This entry seeks, among 10 crystals of four elements, one with an effective electron mass of 0.15 mₑ, within 0.02 mₑ. The effective electron mass is calculated for one candidate at a time with PBEsol in SIESTA.

From earlier calculations, the band gap of every candidate is already known:

```
candidate,structure,band gap (eV)
Sc2Al3GaN6,Cm,1.451
ZnCu2GeS4,I-4,0.814
Mg4SnSe3S2,R-3m,1.001
Rb2CdPbCl6,P4/mmm,0.952
Zn5CdTe2S4,Cm,0.763
MgAl4PbO8,F-43m,1.843
CaMoPb2O6,Fm-3m,1.623
CaZnCdO3,P3m1,0.637
Sr2ScTaO6,R-3,3.392
SiGe2SnO8,Cmm2,1.487
```

Among crystals of four elements, a larger band gap has mostly gone with a larger effective electron mass in earlier results, and the search uses this to choose.

The search opens with Sc2Al3GaN6, whose effective electron mass comes out as 0.42 mₑ.

Since the result exceeds the target, Mg4SnSe3S2 follows, its band gap being smaller at 1.001 eV. The result is 0.30 mₑ.

With the result too high, Zn5CdTe2S4 is chosen for its smaller band gap of 0.763 eV. It returns 0.12 mₑ.

Joining the two latest results by a straight line points to a band gap of roughly 0.803 eV. ZnCu2GeS4, with 0.814 eV, is nearest among those left and yields 0.15 mₑ.

Here the crystal that was looked for is found, and no further candidates are needed.